## Adjusting share of La replaced by Y to reach a target Poisson's ratio for KLaTe2 (R-3m)

The aim is to find the share of La replaced by Y at which the Poisson's ratio of KLaTe2 (R-3m) reaches 0.2541, within 0.0008. This is determined with PBEsol calculations in VASP. Runs are available at 0, 33.3, 66.7 and 100 % and at no intermediate or further settings.

A first run at 33.3 % results in 0.2565.

The result is too high. A second run at 0 % is needed to see the direction of the change and gives 0.2590.

The straight line through the two most recent results crosses the target at about 65 %. At 66.7 %, the nearest setting available, the result is 0.2525.

Since 33.3 % and 66.7 % are neighbours and their results bracket 0.2541 without either falling within the tolerance, no setting satisfies the search. The nearest result, 0.2525, belongs to 66.7 %. By linear interpolation the target would be reached at about 53 %.